Among 10 crystals that contain germanium, I looked for one with a minimum direct gap of 1.45 eV, within 0.10 eV, calculating one at a time with B3LYP in PySCF. All structures had been relaxed beforehand with r2SCAN. Here are the known values of the mean atomic mass for all the candidates.

```
candidate           mean atomic mass (u)
Ge5C3 (P-43m)                      49.90
Si5Ge3 (Pm)                        44.79
Si3Ge (P3m1)                       39.22
BaGeF6 (R-3m)                      40.49
Si3Ge5 (P-43m)                     55.93
SiGeSn2 (P-4m2)                    84.53
Ge3TeSeS (P3m1)                    76.09
SiGe (zinc blende)                 50.36
Ge3SnTe4 (Pmmm)                   105.88
GeTe (R3m)                        100.11
```

The guide here was a trend from earlier results for crystals that contain germanium, in which a higher mean atomic mass mostly comes with a smaller minimum direct gap.

Starting with SiGe, I got a minimum direct gap of 3.10 eV. The value was above the target. Going to a higher mean atomic mass meant Si3Ge5, at 55.93 u, which gave 1.67 eV. Too high, so I picked Ge3TeSeS, whose mean atomic mass of 76.09 u is higher. Its result was 1.61 eV. Since the result was too high, I moved to a crystal with a higher mean atomic mass, GeTe (100.11 u), and got 1.60 eV. With the result too high, Ge3SnTe4 came next because of its higher mean atomic mass (105.88 u). It gave 0.42 eV. Unfortunately, the search ended without finding it. What the results and the search rule point to is a mean atomic mass between 100.11 u and 105.88 u, and there is no untested candidate left in that range. The closest value was that of GeTe, at 1.60 eV.